The goal is a crystal with an elastic constant C13 of 121.7 GPa, within 6.0 GPa, from among 11 crystals of space group I4/mmm. Each candidate is computed separately using SevenNet-l3i5 in SevenNet.

Earlier calculations provide the following volume per atom for the candidates.

```
candidate,volume per atom (Å³)
Cs2AuF4,22.354
Cs2CdCl2F2,30.873
MnNi2,10.630
BaCaAs,33.414
YSc2InN4,12.835
K2Na2I2O,32.391
Ag8Sn,18.712
AlCu2,12.690
Ba5Se4O,34.560
CoIrRu2,13.444
CaAg2P2,19.110
```

The choice is guided by earlier results for crystals of space group I4/mmm. In these, a larger volume per atom mostly accompanies a lower elastic constant C13.

The search starts with Ag8Sn, which gives 75.1 GPa. Since the value is too low, the search moves to a smaller volume per atom. YSc2InN4, with 12.835 Å³, gives 122.3 GPa. The search is complete. This crystal is the one that was looked for.